# Finding a target lattice parameter a among crystals of space group P-43m that contain cadmium

The goal is a lattice parameter a of 5.2103 Å, within 0.0600 Å. The candidates are 11 crystals of space group P-43m that contain cadmium. We calculate them one after the other with PBE, using VASP 6.6.1. The table below lists the known mean atomic mass of each candidate.

| candidate | mean atomic mass (u) |
|---|---|
| Cd4Se3S | 89.8 |
| CdTe4 | 124.6 |
| Mg4Cd | 41.9 |
| Mg4CdS3 | 38.2 |
| MgCd3Se4 | 84.7 |
| ZnCd3O4 | 58.3 |
| MgCd3Te4 | 109.0 |
| Be3CdS4 | 33.5 |
| Zn3CdSe4 | 78.1 |
| MgCd3S4 | 61.2 |
| Cd3HgTe4 | 131.0 |

This rule holds for crystals of space group P-43m that contain cadmium in earlier results: if the mean atomic mass is higher, the lattice parameter a is mostly larger too. It guides the search.

1. The first candidate is CdTe4. The calculation gives 5.5384 Å.
2. This is too high. So we pick a crystal with a lower mean atomic mass: MgCd3Te4, with 109.0 u. It gives 6.5963 Å.
3. The result for MgCd3Te4 moved away from the target. This goes against the rule of thumb. So the mean atomic mass is not all that counts. We continue the search. Since the value exceeds the target, Be3CdS4 is chosen next for its lower mean atomic mass of 33.5 u. Result: 5.1553 Å.

This matches the target of 5.2103 Å. The search ends here.